**Finding the pressure that gives Se2C (rutile) a target change in volume per atom**

We search for the pressure that brings the change in volume per atom of Se2C (rutile) to -26.710 % ± 0.700 %. All runs use r2SCAN+rVV10 in VASP. Only the settings 1.5, 3, 4.5 and 6 GPa can be used.

We start at 1.5 GPa. The result is -13.967 %. The starting setting was at the edge of the range, and its value is too high. So the search can only move one way. Next is 4.5 GPa, with a result of -24.944 %. That moved toward the target but fell short. At 6 GPa, further on, the result is -28.234 %. The search ends without a match. The target of -26.710 % sits between the results for 4.5 GPa and 6 GPa. These settings are adjacent, and neither result is close enough. The best is 6 GPa, giving -28.234 %. Interpolating linearly gives an estimate of about 5.3 GPa.